We look for the biaxial strain in the (001) plane that gives Ga5Sb2As3 (Cm) a volume per atom of 25.61 Å³, within 0.05 Å³, using PBE calculations in GPAW. The available runs cover -2.25, -1.5, -0.75 and 0 % and nothing in between.

The first run, at −1.5 %, gives 25.76 Å³.
The value so far is too high. Since stretching a crystal usually gives it more volume, the next setting to try is −2.25 %, which gives 25.51 Å³.
No setting reaches the target of 25.61 Å³. It lies between the results for the neighbouring settings −2.25 % and −1.5 %, but neither is within the tolerance. The closer of the two is −2.25 %, with 25.51 Å³, and a straight line between the two results meets the target at about −1.95 %.